Task: among 13 crystals of space group P-4m2, find one with an elastic constant C44 of 88 GPa ± 3 GPa. Candidates are calculated one by one with SevenNet-l3i5 in SevenNet 0.13.0. The volume per atom of each candidate, taken from earlier calculations, is listed below.

| candidate | volume per atom (Å³) |
|---|---|
| Ge3Sn | 26.331 |
| Fe3Pd3Pt2 | 14.091 |
| MnCoNi3Pd3 | 12.968 |
| Ga2SbP | 24.936 |
| TiAlSb2 | 30.948 |
| MgHgS2 | 25.046 |
| GePb2C | 25.953 |
| Al2SbP | 25.395 |
| In2SbP | 31.359 |
| Si3Sn | 23.961 |
| Al3AgAs2Se2 | 24.581 |
| Al4AsP3 | 21.396 |
| GaInN2 | 13.822 |

The selection was guided by earlier results for crystals of space group P-4m2, according to which those with a larger volume per atom mostly have a lower elastic constant C44.

The first candidate is GePb2C. Its elastic constant C44 comes out as 15 GPa. The value falls short of the target. A smaller volume per atom is chosen, that of MnCoNi3Pd3 (12.968 Å³), giving 89 GPa. The crystal sought is therefore this one. No further candidates were examined.